# Looking through crystals that contain cadmium for a given formation energy

We want a crystal with a formation energy of −1.52 eV/atom, give or take 0.07 eV/atom, from a set of 12 crystals that contain cadmium. Each candidate gets its own LDA calculation in VASP. Here is the mean nearest-neighbour distance of each candidate, from earlier calculations.

```
candidate           mean nearest-neighbour distance (Å)
MgZn2CdO4 (Pm)                                     1.97
Mn3Cd2Fe3 (P-6m2)                                  2.38
Zn5CdS5O (P3m1)                                    2.23
Mg2CdHg2S5 (I-4m2)                                 2.47
Mg5CdAs4 (P-42m)                                   2.64
CdHgTeSe (P3m1)                                    2.66
MgZn2CdO4 (P3m1)                                   1.97
BaCdPF (P4/nmm)                                    2.62
MgCdTeSe (P4/mmm)                                  2.85
Ga2CdSnO6 (P-6m2)                                  2.00
ZnCd2Hg3Te6 (Cm)                                   2.71
Zn2Cd4Te4SeS (C2)                                  2.58
```

Among crystals that contain cadmium, a larger mean nearest-neighbour distance has mostly gone with a higher formation energy in earlier results. That guides the choice here.

Candidate one is MgZn2CdO4 (P3m1), which gives −1.88 eV/atom. That is below the target. A crystal with a larger mean nearest-neighbour distance should help, so Zn5CdS5O (2.23 Å) is next, giving −0.90 eV/atom. The linear estimate is a mean nearest-neighbour distance of about 2.07 Å. Ga2CdSnO6, whose mean nearest-neighbour distance is 2.00 Å, comes nearest and gives −1.51 eV/atom. Found it after three runs. The search ends.